### Finding the share of Zn replaced by Mg that gives ZnTe (zinc blende) a target Young's modulus

The question here is at which share of Zn replaced by Mg the Young's modulus of ZnTe (zinc blende) reaches 44 GPa, within 2 GPa. We answer it with PBEsol calculations in Quantum ESPRESSO 7.5. Runs can be done at 0, 25, 50, 75 and 100 %, but not at any setting in between or beyond.

At 100 %, the first result is 32 GPa. The value from the first run, taken at one end of the settings, is too low. Settings on one side are all that is left to try. Next comes 75 %, giving 37 GPa.

From a straight line through the two latest results, the target should be reached at about 40 %. Running at 50 %, the nearest option, gives 43 GPa. That meets the target of 44 GPa. The search is complete after three runs.

All runs from this study are collected in the following table, from first to last.

| share replaced (%) | Young's modulus (GPa) |
|---|---|
| 100 | 32 |
| 75 | 37 |
| 50 | 43 |